# Finding the strain along [1-100] under uniaxial stress that gives MoN (WC type) the wanted transverse strain

Goal: the strain along [1-100] under uniaxial stress that brings the transverse strain of MoN (WC type) to 0.5 %, within 0.1 %. Each run is a calculation with LDA in CP2K 2026.2. The calculations can be set up at -2, -1, +1 and +2 %, and at no other settings.

First run: at +1 %, the value is -0.2 %. So far the result is too low. It is known that a crystal that is stretched in one direction usually shrinks across it. That points to -2 % as the next setting, and it gives 0.5 %. The target of 0.5 % is now met within the tolerance, so the search ends after two runs.